The task here is to find the share of Sn replaced by Ge at which SrCaSn (Pnma) has a mean nearest-neighbour distance of 3.18 Å, allowing 0.01 Å either way. The calculations use PET-OMat-S in UPET 0.3.1. I can only run the calculation at the following settings: 0, 25, 50, 75 and 100 %.

A run at 100 % comes first, and it yields 3.14 Å. The first run sat at one end of the available settings and fell short. That leaves me settings on one side only. The next is 75 %, and it gives 3.17 Å. That is close enough to the target of 3.18 Å, and I stop after two runs.